Let us find the biaxial strain in the (001) plane at which SiGe3 (Cm) reaches a strain normal to the plane of 0.9 %, to within 0.2 %. We try settings one at a time, calculating each with LAMMPS 22 Jul 2025 at the Tersoff level. Only the settings -3, -1.5, +1.5 and +3 % are open to us, so we work with these.

As a starting point we take +1.5 %, which gives −0.9 %. With the result too low, we use a piece of physics: a crystal that is stretched in a plane usually gets thinner across it. That puts the next setting at −1.5 %, and the calculation gives 0.9 %. This is within the tolerance. The answer is −1.5 %, with 0.9 %, found after two runs.